Calculations with PBEsol in the unnamed code serve to locate the biaxial strain in the (0001) plane at which Li3N (P6/mmm) reaches a density of 1.36 g/cm³, within 0.01 g/cm³. The available settings were limited to -2, -1, 0, +1 and +2 %.

The search begins at 0 %, with a result of 1.33 g/cm³. The value so far is too low. Since stretching a crystal usually lowers its density, the next setting is -2 %, which gives 1.39 g/cm³. Drawing a straight line through the last two results puts the target at about -1.0 %. Of the available settings, -1 % is nearest, and it gives 1.36 g/cm³. With this value inside the tolerance, the search stops after three runs.

Below, the runs are collected in the order in which they were performed.

```
strain (%)	density (g/cm³)
0	1.33
-2	1.39
-1	1.36
```